Mean nearest-neighbour distance across crystals that contain ruthenium: search for a target value

Which of 10 crystals that contain ruthenium has a mean nearest-neighbour distance of 2.02 Å, within 0.02 Å? The mean nearest-neighbour distance is calculated with HSE06 in VASP, one candidate at a time. Known values of mean atomic mass for the candidates are as follows.

```
candidate,structure,mean atomic mass (u)
Al2Ru,antifluorite,51.68
SrRu2O6,P-31m,42.86
Ba4TiRuO8,Cmmm,59.02
AgRu,CsCl type,104.47
Ca2ScRuO6,C2/m,32.22
TaCo2Ru,P4/mmm,99.97
AlGa3Ru2,C2,73.05
Ca2LaRuO6,C2/m,41.61
NbCo2Ru,P4/mmm,77.96
Ca2YRuO6,C2/m,36.61
```

Among crystals that contain ruthenium, earlier results show that a higher mean atomic mass mostly goes with a larger mean nearest-neighbour distance, and the choice follows this. With Ca2LaRuO6 as the starting point, the result is 2.07 Å. With the value too high, Ca2YRuO6 is tried next for its lower mean atomic mass of 36.61 u. Result: 2.05 Å. Since the result exceeds the target, Ca2ScRuO6 follows, with a lower mean atomic mass of 32.22 u, and yields 2.03 Å. With a result matching 2.02 Å, this crystal is the one looked for. It took three runs.